**Finding a crystal with a target elastic constant C44 among crystals of space group I-4m2**

Out of 9 crystals of space group I-4m2, which has an elastic constant C44 of 167.58 GPa, within 4.00 GPa? I computed candidates one after another with PET-MAD-S 1.6 in UPET. Each candidate's volume per atom, from earlier calculations:

```
candidate   volume per atom (Å³)
Al2InSb2As                  28.8
In3SbAs2                    30.5
AlGa2As3                    22.9
YSc2InN4                    12.6
Au4BrN                      19.1
MgZn4S5                     20.2
WMoC                        12.4
AlGa2N3                     11.1
AlGa2P3                     20.3
```

The choice uses a trend from earlier results for crystals of space group I-4m2: where the volume per atom is larger, the elastic constant C44 is mostly lower. YSc2InN4 goes first and gives an elastic constant C44 of 136.03 GPa. As the value fell short of the target, AlGa2N3, whose volume per atom is smaller at 11.1 Å³, was calculated next and gave 169.72 GPa. That is the one, so no further candidates need to be checked.